The aim is to find the biaxial strain in the (10-10) plane at which TaNbC2 (P-6m2) has a mean nearest-neighbour distance of 2.262 Å within 0.001 Å, using PBEsol calculations in GPAW. Runs are available only at 0, +0.75, +1.5 and +2.25 %.

A first calculation at 0 % yields 2.255 Å. Because stretching a crystal usually moves its atoms apart, a value that is too low calls for a move toward +0.75 %. That run gives 2.259 Å. From the last two runs, a straight line places the target at roughly +1.31 %, so the nearest available setting, +1.5 %, is run next and gives 2.263 Å. This meets the target of 2.262 Å within the allowed deviation. No further runs are needed.